Searching crystals of the WC type for a given minimum optical phonon frequency

The question is which of 9 crystals of the WC type has a minimum optical phonon frequency of 189.0 cm⁻¹, within 20.0 cm⁻¹. The minimum optical phonon frequency is calculated for one candidate at a time with AM05 in SIESTA. Here is the mean nearest-neighbour distance for each candidate, taken from earlier calculations:

```
candidate  mean nearest-neighbour distance (Å)
TiAl                                     2.838
WGe                                      2.569
VN                                       2.046
WC                                       2.192
TaN                                      2.215
WSi                                      2.508
SrLa                                     3.877
NbN                                      2.218
WN                                       2.185
```

Earlier results for crystals of the WC type suggest that a larger mean nearest-neighbour distance usually goes with a lower minimum optical phonon frequency, and we use that to guide the choice.

The first candidate is NbN, with a minimum optical phonon frequency of 528.8 cm⁻¹. That is too high, so the next candidate should have a larger mean nearest-neighbour distance: TiAl, with 2.838 Å. It gives 185.1 cm⁻¹. With this result the crystal counts as a match for 189.0 cm⁻¹, and no further candidates need to be checked.